Which of 10 crystals that contain lead comes to a mean nearest-neighbour distance of 2.85 Å, within 0.04 Å, is found by calculating the candidates one after another with PBEsol in SIESTA 5.4.2.

The mean atomic mass of every candidate is already known and is listed in the table below.

| candidate | structure | mean atomic mass (u) |
|---|---|---|
| Pb2TeS | P4/mmm | 144 |
| ZnPbSe2 | P6_3mc | 108 |
| MgPbSeS | P4/mmm | 86 |
| Ba2GePbO6 | P4/mmm | 65 |
| ZnPb2TeSe2 | Immm | 128 |
| Ca2PbO4 | I4/mmm | 50 |
| Sn2Pb2Te3Se | C2/m | 139 |
| TaSnPbC | P3m1 | 130 |
| Pb5Te4S | I4/mmm | 158 |
| Li4PbP2 | R-3m | 42 |

Earlier results for crystals that contain lead show that those with a higher mean atomic mass mostly have a larger mean nearest-neighbour distance as well. This trend guides the choice among the candidates.

We start with Sn2Pb2Te3Se. Its mean nearest-neighbour distance is 3.10 Å.

This is too high, so the next candidate should have a lower mean atomic mass: ZnPbSe2, with 108 u. It gives 2.59 Å.

Joining the last two results with a straight line points to a mean atomic mass near 124 u. The closest remaining candidate is ZnPb2TeSe2, at 128 u, which yields 2.88 Å.

The value now falls within the accepted range around the target, so this is the crystal the search was after.